## Finding a target formation energy among crystals that contain tantalum

To find which of 8 crystals that contain tantalum reaches a formation energy of 0.2329 eV/atom within 0.0500 eV/atom, the formation energy is calculated for one candidate after another with LDA in SIESTA 5.4.2. Previously calculated mean nearest-neighbour distance for each candidate:

| candidate | structure | mean nearest-neighbour distance (Å) |
|---|---|---|
| Ta2Co9W | R3m | 2.432 |
| TaPt3Se7S | P3m1 | 2.513 |
| Ta3Nb4N7 | C2/m | 2.156 |
| Ta2IrW | Heusler | 2.739 |
| TaVN2 | P-6 | 1.989 |
| TaSnS4 | P2/m | 2.467 |
| Mg2ScTa | Pmm2 | 2.853 |
| TiTaAl6 | C2/m | 2.670 |

The choice follows a trend seen in earlier results for crystals that contain tantalum: where the mean nearest-neighbour distance is larger, the formation energy is mostly higher.

Starting with Ta2IrW gives a formation energy of -0.3194 eV/atom.

The value is below the target, so Mg2ScTa comes next. Its mean nearest-neighbour distance, 2.853 Å, is larger, and its result is 0.2584 eV/atom.

This is the crystal sought, and the search ends.